### Locating the pressure that yields a desired minimum direct gap for ScInO3 (P6_3/mmc)

The aim is a minimum direct gap of 2.362 eV (tolerance 0.009 eV) for ScInO3 (P6_3/mmc), to be reached by varying the pressure. Calculations use PBEsol in GPAW. No setting other than 0, 1.5, 3, 4.5 and 6 GPa can be sampled.

We start at 3 GPa and obtain 2.463 eV. Too high, but a single point leaves the direction open, so a second run follows at 4.5 GPa. It yields 2.510 eV. From a straight line through the last two runs, the target lies near -0.2 GPa. Running at the nearest setting, 0 GPa, yields 2.365 eV. This lies within the tolerance, and the search ends after three runs.